The aim here is to find the strain along [0001] under uniaxial stress at which the density of AuSn (NiAs type) equals 11.413 g/cm³ to within 0.005 g/cm³. The calculations use PET-MAD-S 1.6 as implemented in UPET 0.3.1. Calculations are available only at -1, -0.5, 0, +0.5 and +1 %.

The initial run is made at +0.5 % and gives 11.391 g/cm³.

So far the value is too low. It is known that stretching a crystal usually lowers its density. The next run accordingly used 0 % and obtained 11.416 g/cm³. With this result inside the tolerance, the search is complete.